## Searching crystals of two elements for a chosen product of resistivity and mean free path

Task: pick out, from 8 crystals of two elements, one with a product of resistivity and mean free path of 11.75 ×10⁻¹⁶ Ω m² (within 0.20 ×10⁻¹⁶ Ω m²). The product of resistivity and mean free path comes from AM05 runs in SIESTA 5.4.2, one crystal per run. Each candidate's Fermi velocity is already known from earlier work. Here they are.

\begin{tabular}{lr}
\hline
candidate & mean Fermi velocity (×10⁵ m/s) \\
\hline
YCu (CsCl type) & 5.89 \\
NbP (WC type) & 3.18 \\
ZrN (rock salt) & 10.58 \\
AlAg (R-3m) & 10.24 \\
CuPt (R-3m) & 7.66 \\
HfN (rock salt) & 11.31 \\
MgAg (CsCl type) & 13.00 \\
AlCu (R-3m) & 9.51 \\
\hline
\end{tabular}

Among crystals of two elements, a higher Fermi velocity mostly goes with a smaller product of resistivity and mean free path. We use this to choose the next candidate.

We begin with NbP. It gives 38.55 ×10⁻¹⁶ Ω m².

The result is above the target. We move to ZrN, with a higher Fermi velocity of 10.58 ×10⁵ m/s. Its result is 6.58 ×10⁻¹⁶ Ω m².

The last two results, joined by a straight line, point to a Fermi velocity of roughly 9.38 ×10⁵ m/s. Next: AlCu (9.51 ×10⁵ m/s), result 7.75 ×10⁻¹⁶ Ω m².

Drawing a straight line through the last two results suggests a Fermi velocity of about 5.85 ×10⁵ m/s. Next is YCu, which comes nearest with 5.89 ×10⁵ m/s. It returns 10.96 ×10⁻¹⁶ Ω m².

No match, then. The Fermi velocity of the wanted crystal ought to lie between 3.18 ×10⁵ m/s and 5.89 ×10⁵ m/s. That follows from the results and from the rule that guided the search. Yet none of the remaining candidates has a Fermi velocity in that range. The best result was for YCu: 10.96 ×10⁻¹⁶ Ω m².